This memo describes a search for the biaxial strain in the (001) plane at which Mg3AsP (Pmm2) has a mean nearest-neighbour distance of 2.6389 Å, with a tolerance of 0.0020 Å. The calculations use PET-OMat-S in UPET 0.3.1. Calculations are available only at the following settings: 0, +1, +2 and +3 %.

At 0 %, the initial run gives 2.6264 Å. With the result too low, the next setting is chosen on the side indicated by physics: stretching a crystal usually moves its atoms apart. The run at +1 % returns 2.6382 Å. This meets the tolerance, and the search is complete after two runs.